Which strain along [110] under uniaxial stress gives Si4GeC5 (I-4) the wanted volume per atom

The goal is the strain along [110] under uniaxial stress that brings the volume per atom of Si4GeC5 (I-4) to 10.57 Å³, with a tolerance of 0.01 Å³. The runs use PBEsol in GPAW 26.7.0. The available runs cover -3, -2, -1 and 0 % and no other settings.

A first run at 0 % returns 10.69 Å³. Because stretching a crystal usually gives it more volume, a result that is too high points to -1 % as the next setting. That run gives 10.63 Å³. From a linear estimate on the last two points, the target lies at about -2.0 %. The run at the nearest setting, -2 %, gives 10.57 Å³. This value falls within the tolerance, and the search concludes.